The question is which of 11 crystals of three elements has a band gap of 4.49 eV, within 0.20 eV. The band gap is calculated with PBE in Quantum ESPRESSO, one candidate at a time. The crystal structures had been relaxed with LDA before these calculations. The candidates and their known mean atomic masses are as follows.

```
candidate  structure  mean atomic mass (u)
NbAlRu2       P4/mmm                 80.51
AlIn6P7        I-4m2                 66.62
ZnGeN2        Pna2_1                 41.51
NaYF4           R-3m                 31.31
Sc3InN4         Pmmm                 38.21
CaSnO3          Pnma                 41.36
LaAlO3          R-3c                 42.78
Ti2TaAg3      P4/mmm                100.05
LaLuN2        P4/mmm                 85.47
SiGeO4          P2_1                 27.45
Li7TaO6           R3                 23.25
```

Earlier results cover crystals of three elements. Within this group, the band gap is mostly smaller when the mean atomic mass is higher. This trend guides the next choice.

CaSnO3 is calculated first. It gives 2.89 eV.

The result falls short. The search moves to a lower mean atomic mass. The candidate is Li7TaO6, at 23.25 u. The result is 4.61 eV.

This crystal is the one sought. The search ends after two runs.